### Reaching a target transverse strain in ZnAuP3 (C2/m) by adjusting the strain along [100] under uniaxial stress

The target is a transverse strain of 1.1 % for ZnAuP3 (C2/m), with a tolerance of 0.1 %. Runs with SevenNet-0 in SevenNet are made at different values of the strain along [100] under uniaxial stress until it is met. Calculations are available only at -3, -1.5, +1.5 and +3 %.

The initial run is made at -1.5 % and gives 0.6 %. The value so far is too low. It is known that a crystal that is stretched in one direction usually shrinks across it. The next run therefore uses -3 %, which gives 1.1 %. This result is within the tolerance. No further run is needed.